Our goal here: a density of 7.007 g/cm³ for Mo4Te2Se3S3 (Pm), within 0.020 g/cm³, by choosing the right biaxial strain in the (001) plane. All runs are done with PBE+D3(BJ) in VASP 6.6.1. The settings we are able to run are -3, -2, -1 and 0 %, and no others.

Our starting point is 0 %, with a result of 6.797 g/cm³.

The result so far is too low. Since stretching a crystal usually lowers its density, the next run uses -1 %, which gives 6.905 g/cm³.

Fitting a straight line to the last two points gives about -1.9 %. The closest setting we can use is -2 %, with a result of 7.016 g/cm³.

That is close enough to 7.007 g/cm³, and the search ends after three runs.